Goal: find which of 11 crystals of space group R-3c has a formation energy of −2.27 eV/atom, within 0.10 eV/atom. We calculate the formation energy one candidate at a time with r2SCAN in the unnamed code.

From earlier calculations we already know the mean nearest-neighbour distance for every candidate. Here they are:

```
candidate  mean nearest-neighbour distance (Å)
YAlO3                                   1.9590
LaLuO3                                  2.2221
LaMnO3                                  2.0762
La2O3                                   2.4013
Zr3O                                    2.2695
Al5W                                    2.7123
NbAl5                                   2.7379
AlGaO3                                  1.8368
CuAg2Sn3                                2.7266
YGaO3                                   2.0137
Ag2Cl3                                  2.6294
```

The choice is guided by earlier results for crystals of space group R-3c, where a larger mean nearest-neighbour distance mostly came with a higher formation energy.

1. Run 1 is LaLuO3, and the formation energy comes out as −3.74 eV/atom.
2. Too low, so we chose Al5W, with a larger mean nearest-neighbour distance of 2.7123 Å. It gives −0.17 eV/atom.
3. Linear estimate: a mean nearest-neighbour distance of about 2.4239 Å. The nearest remaining candidate is La2O3 at 2.4013 Å, which gives −3.63 eV/atom.
4. From a straight line through the last two results, we'd want a mean nearest-neighbour distance near 2.5235 Å. Ag2Cl3 comes nearest (2.6294 Å) and gives −0.58 eV/atom.

Stopping the search for now, with the target of −2.27 eV/atom not reached. Based on the rule behind the search and the results in hand, the crystal would need a mean nearest-neighbour distance in the range 2.4013 Å to 2.6294 Å, and none of the remaining candidates is in that range. The closest value came from La2O3: −3.63 eV/atom.